## The pressure that gives NbWSi3Ge (Cm) a chosen lattice parameter b

For NbWSi3Ge (Cm), the lattice parameter b depends on pressure. The aim is a value of 3.234 Å, within 0.002 Å. The calculations are done with PBEsol in GPAW. The settings at which a calculation may be performed are restricted to 0, 2, 4 and 8 GPa.

The first run is at 0 GPa. It gives 3.257 Å. So far the result was too high. It is known that pressure usually shortens the lattice parameters. That pointed to 4 GPa as the next setting. The run gave 3.234 Å. The target is 3.234 Å, and this is within the tolerance. We stop here.